At which strain along [001] under uniaxial stress does the transverse strain of CoNiCu4Sn2 (Amm2) reach 0.36 %, within 0.08 %? Calculations with PBE in GPAW answer this. Runs can only be done at -2.4, -1.2, +1.2 and +2.4 %.

A first run at -2.4 % gives 0.81 %.

So far the result is too high. It is known that a crystal that is stretched in one direction usually shrinks across it. This points to -1.2 % as the next setting, which gives 0.40 %. This is within the tolerance. The search is complete.